Tuning the band gap of In2SeS (single layer) through the strain along the line at right angles to a shortest lattice vector under uniaxial stress

The band gap of In2SeS (single layer) should come to 1.37 eV, within 0.01 eV. I searched for the strain along the line at right angles to a shortest lattice vector under uniaxial stress that does this, using LDA in VASP. The structures were relaxed first, with PBEsol. These calculations used them as they were. We can only run it at 0, +1, +2 and +4 %.

The first run, at 0 %, gave 1.67 eV. My first run was at an end of the range. The value came out too high. That leaves settings on one side only, so I moved to +2 %. It gives 1.53 eV.

A linear estimate from the last two runs puts the target near +4.3 %. I used +4 %, the closest setting available. The result was 1.37 eV. This lies within the tolerance of the target. The search took three runs.